The aim of this search is to find which of 8 crystals of space group P4/mmm that contain hydrogen has a bulk modulus of 70.24 GPa, within 2.00 GPa. The bulk modulus is calculated with PET-OMAD-S in UPET for one candidate at a time.

For each candidate, the formation energy is already known from earlier calculations. These values are listed below.

| candidate | formation energy (eV/atom) |
|---|---|
| RbKH2 | −0.1935 |
| Zn2AsH | 0.1225 |
| Mg2AsH | −0.4212 |
| Cd2AsH | 0.1698 |
| RbLiH2 | −0.0285 |
| LiZnH2 | −0.0270 |
| Ca2AsH | −0.9309 |
| CsRbH2 | −0.1835 |

Earlier results suggest a useful rule for crystals of space group P4/mmm that contain hydrogen: where the formation energy is higher, the bulk modulus is mostly higher as well. The search followed this rule in choosing candidates.

1. As a starting point, RbKH2 is calculated, giving a bulk modulus of 14.29 GPa.
2. Since the result lies below the target, the next candidate should have a higher formation energy. This is Cd2AsH, with 0.1698 eV/atom, and its calculation gives 70.78 GPa.

This crystal is therefore the one that was sought, found after two runs.